For 13 sheets that contain tantalum, the work function is not yet known. The crystal that reaches 5.340 eV, within 0.020 eV, is located by calculating the candidates successively with rVV10 in the unnamed code. Previous calculations have established the mean nearest-neighbour distance of all candidates. The values are collected in the table that follows.

\begin{tabular}{lrr}
\hline
candidate & form & mean nearest-neighbour distance (Å) \\
\hline
TaWMoS6 & 2 layers & 2.443 \\
Ta5Te2 & 2 layers & 2.910 \\
ZrTaSn2Se8 & 2 layers & 2.676 \\
Ta3NbS8 & 2 layers & 2.497 \\
TaSnTe4 & 2 layers & 2.850 \\
TaNbPdSe6 & single layer & 2.569 \\
TaMo4Se10 & single layer & 2.572 \\
HfTaNb2S8 & 2 layers & 2.497 \\
TaS2 & 5 layers & 2.498 \\
Ti2TaSe6 & single layer & 2.587 \\
TaMoSe4 & 5 layers & 2.594 \\
TaMo3Se8 & 2 layers & 2.575 \\
Hf3TaSe6S2 & 2 layers & 2.616 \\
\hline
\end{tabular}

Earlier results for sheets that contain tantalum show that those with a larger mean nearest-neighbour distance mostly have a smaller work function. This guides the choice of candidates. Starting with TaNbPdSe6, one obtains a work function of 5.300 eV. The value lies below the target. The search therefore turns to TaS2, whose mean nearest-neighbour distance of 2.498 Å is smaller, and obtains 5.212 eV. For TaS2, the value departs from the target rather than approaching it, which shows that the mean nearest-neighbour distance is not all that matters. The search goes on. A smaller mean nearest-neighbour distance is called for, as the last value was too low. For TaWMoS6, with a mean nearest-neighbour distance of 2.443 Å, the calculation gives 5.899 eV. As the result exceeds the target, the next candidate should have a larger mean nearest-neighbour distance. Ta3NbS8, with 2.497 Å, gives 5.337 eV. Since this result is within the tolerance, the crystal in question is the one looked for.